## Selecting a crystal by minimum direct gap from among crystals of space group Cm that contain nitrogen

Target: a minimum direct gap of 1.019 eV, within 0.100 eV, among 15 crystals of space group Cm that contain nitrogen. Candidates are calculated sequentially with GLLB-SC in GPAW. All structures were first relaxed with PBEsol and then used unchanged in the calculations. For all candidates, the mean atomic mass is available in advance:

| candidate | mean atomic mass (u) |
|---|---|
| InAlN2 | 42 |
| Zr2HfSi2GeN8 | 43 |
| AlGaIn2N4 | 48 |
| Y2ScAlGaN5 | 39 |
| Ga2AsN | 57 |
| GaAlN2 | 31 |
| YSc2AlN4 | 33 |
| Sc2Al3Ga2N7 | 29 |
| Ga2InN3 | 49 |
| Al7InN8 | 26 |
| AlBN2 | 16 |
| YSc5InN7 | 38 |
| ScGaIn2N4 | 50 |
| HfSi2GeSn2N8 | 47 |
| AlGa5In2N8 | 45 |

In earlier results for crystals of space group Cm that contain nitrogen, crystals whose mean atomic mass is higher mostly have a minimum direct gap that is smaller. This trend steers the search.

The search starts with AlGaIn2N4. Its minimum direct gap comes out at 1.442 eV.

Too high. The next choice is ScGaIn2N4, whose mean atomic mass of 50 u is higher, and it yields 2.060 eV.

Unexpectedly, ScGaIn2N4 moves the result away from the target, indicating that more than the mean atomic mass is at work. Further candidates are therefore calculated. As the value exceeds the target, a crystal with a higher mean atomic mass is chosen next. This is Ga2AsN, at 57 u, and the result is 1.014 eV.

This is the crystal the search was looking for, so it ends here.